Exercise: matching a minimum direct gap within a set of crystals that contain germanium

We are given 13 crystals that contain germanium and need one with a minimum direct gap of 2.290 eV, to within 0.090 eV. Candidates are calculated one by one using PBEsol in GPAW.

We start from the mean atomic mass, which is known for all candidates:

<table>
<tr><th>candidate</th><th>mean atomic mass (u)</th></tr>
<tr><td>MgGeSe3 (R3c)</td><td>67</td></tr>
<tr><td>SiGePbN4 (Pm)</td><td>52</td></tr>
<tr><td>Ge3Sn3Te3SeS2 (Cm)</td><td>92</td></tr>
<tr><td>Os4Si3Ge (R3)</td><td>115</td></tr>
<tr><td>Cu2GeO2 (C2/c)</td><td>46</td></tr>
<tr><td>Cs4HfGeCl12 (R-3m)</td><td>67</td></tr>
<tr><td>Ge4Sn2Te3Se3 (Cm)</td><td>96</td></tr>
<tr><td>Ca2GeO4 (P-3m1)</td><td>31</td></tr>
<tr><td>HfSiGe2O8 (Cmmm)</td><td>40</td></tr>
<tr><td>TiGe3O8 (C2/m)</td><td>33</td></tr>
<tr><td>SiGe2SnO8 (Pm)</td><td>35</td></tr>
<tr><td>Hf3GeO8 (Amm2)</td><td>61</td></tr>
<tr><td>Si7Ge9 (Pm)</td><td>53</td></tr>
</table>

Here we rely on earlier results for crystals that contain germanium, in which a higher mean atomic mass mostly goes together with a smaller minimum direct gap.

The first candidate is MgGeSe3, whose minimum direct gap comes out as 0.281 eV. To bring the value up, the next candidate has a lower mean atomic mass: Ca2GeO4 (31 u). It returns 3.635 eV. From a linear estimate, the target corresponds to a mean atomic mass near 45 u. The closest remaining crystal is Cu2GeO2, at 46 u, and its result is 1.301 eV. The last two results, joined by a straight line, point to a mean atomic mass of about 40 u. Nearest among those left is HfSiGe2O8 (40 u), which yields 2.248 eV. That result matches the target of 2.290 eV, and the search stops after four runs.